### Finding a crystal with a chosen band gap among crystals of space group Pnma that contain selenium

Our search covers 11 crystals of space group Pnma that contain selenium. The target is a band gap of 0.407 eV with a tolerance of 0.030 eV. Each step is one calculation with PBE+D3(BJ) in VASP.

The volume per atom of each candidate has been calculated before. These results are collected below.

| candidate | volume per atom (Å³) |
|---|---|
| MoTeSe | 21.9 |
| As2Se3 | 23.5 |
| In2Se3 | 29.6 |
| Sb2Se2S | 25.5 |
| GaSbSe3 | 26.6 |
| Sb2SeS2 | 24.3 |
| BiSbSe3 | 26.9 |
| Bi2Se3 | 27.5 |
| BiSeI | 31.9 |
| P2Se3 | 21.7 |
| InSeBr | 31.1 |

A trend from earlier results guides the choice. Among crystals of space group Pnma that contain selenium, those whose volume per atom is larger mostly have a band gap that is larger. We start the search with GaSbSe3 and obtain 0.756 eV. The value is above the target. We therefore choose As2Se3, which has a smaller volume per atom of 23.5 Å³, and obtain 0.584 eV. That is too high, so next we pick a crystal with a smaller volume per atom: MoTeSe, at 21.9 Å³. It gives 0.000 eV. In all, three runs were made, and none produced the crystal we were after. The rule that steered the search, read together with these results, places the wanted volume per atom between 21.9 Å³ and 23.5 Å³. No untried candidate has a value there. The closest was As2Se3, at 0.584 eV.